At which biaxial strain in its plane does GeSnTe2 (single layer) reach a band gap of 1.182 eV, within 0.020 eV? We determine this by HSE06 calculations with VASP. The calculations used structures that had first been relaxed with PBEsol. Each run must use one of the settings 0, +1, +2 and +4 %. Other settings are not available.

Run 1 is made at 0 %. Result: 0.949 eV. We started at the edge of the range of settings, and the value obtained there falls short of the target. This leaves only one side open. The second step therefore takes +2 %, and the calculation returns 1.185 eV. This lies within the tolerance around the target of 1.182 eV, so the search ends after two runs.